Screening crystals of two elements for a target density

Among 9 crystals of two elements, we look for a density of 11.4 g/cm³, within 0.3 g/cm³, and run PET-OMat-S in UPET on one candidate at a time. For every candidate, we know the mean atomic mass in advance, as the table shows.

```
candidate	mean atomic mass (u)
VCu2 (Immm)	59.3
LiGa (Fd-3m)	38.3
NiAg7 (Cmmm)	101.7
Fe2P (P4/nmm)	47.6
YAs (rock salt)	81.9
Ta2Si (I4/mcm)	130.0
Li2In (Cmcm)	42.9
Zr3Pd5 (P4/mmm)	100.7
FePd3 (Pmmn)	93.8
```

The search draws on earlier results for crystals of two elements, in which the density is mostly higher where the mean atomic mass is higher.

The search starts with YAs and yields 5.5 g/cm³.

Too low. The next candidate, Ta2Si, has a higher mean atomic mass (130.0 u) and yields 13.3 g/cm³.

Too high. The next candidate, NiAg7, has a lower mean atomic mass (101.7 u) and yields 10.0 g/cm³.

After three runs, the search ends without a match. The results so far and the search rule place the mean atomic mass of the wanted crystal between 101.7 u and 130.0 u, yet none of the untried candidates falls in that range. The closest result belongs to NiAg7, at 10.0 g/cm³.